We look for the biaxial strain in the (10-10) plane that gives Ti (P6/mmm) a minimum optical phonon frequency of 135.7 cm⁻¹, within 0.9 cm⁻¹. Each run is a PBE calculation in the unnamed plane-wave code. Only the settings 0, +1, +2 and +3 % can be used for the runs.

The first run is at +1 %. It gives 130.9 cm⁻¹. This is too low. One run does not show which way to go. So we make a second run at +2 %. It gives 124.9 cm⁻¹. A straight line through the last two points crosses the target near +0.2 %. The closest setting we can run is 0 %. It gives 136.0 cm⁻¹. This is close enough to 135.7 cm⁻¹. We stop after three runs.